A volume per atom of 26.93 Å³, within 0.04 Å³, is targeted for LaBrCl2 (Pm) by varying the strain along [100] under uniaxial stress. All runs were made in VASP with PBEsol. Calculations can be carried out at -3, -1.5, 0, +1.5 and +3 % only.

The initial run was done at 0 % and yields 27.12 Å³. The value so far is too high. Since stretching a crystal usually gives it more volume, the next run uses −1.5 %, which gives 26.93 Å³. This falls within the tolerance, so the search is complete after two runs.